Looking among 12 crystals of space group P3m1 for a minimum direct gap of 0.57 eV within 0.10 eV. Minimum direct gap is calculated for one candidate at a time, with HSE06 in the unnamed code. Earlier calculations give the volume per atom of each candidate:

```
candidate    volume per atom (Å³)
Ga6SbAs4P                   23.45
ZrZnN2                      12.25
Al2GaSbAs2                  24.99
HgCdTe2                     35.37
RbGaSbH                     26.67
AgGaS2                      18.98
AlIn3P4                     24.33
AlIn3Sb4                    33.57
Al2Ga4As3P3                 21.66
ZnS                         19.96
AlIn3As4                    27.03
HgZnTe2                     32.13
```

In earlier results for crystals of space group P3m1, the minimum direct gap is mostly smaller when the volume per atom is larger. This is used to pick candidates.

1. The first candidate, AgGaS2, gives 2.12 eV.
2. To bring the result down, AlIn3As4 was tried, having a larger volume per atom of 27.03 Å³. It gives 0.82 eV.
3. The result is too high, so HgZnTe2 follows, its volume per atom larger at 32.13 Å³. Result 0.82 eV.
4. This is too high, so a crystal with a larger volume per atom is taken next: AlIn3Sb4, whose volume per atom is 33.57 Å³. It gives 0.70 eV.
5. By a straight line through the last two points, the target lies near 35.13 Å³ in volume per atom. HgCdTe2 (35.37 Å³) is nearest and gives 0.58 eV.

This crystal lies within tolerance of the target, and the search is complete.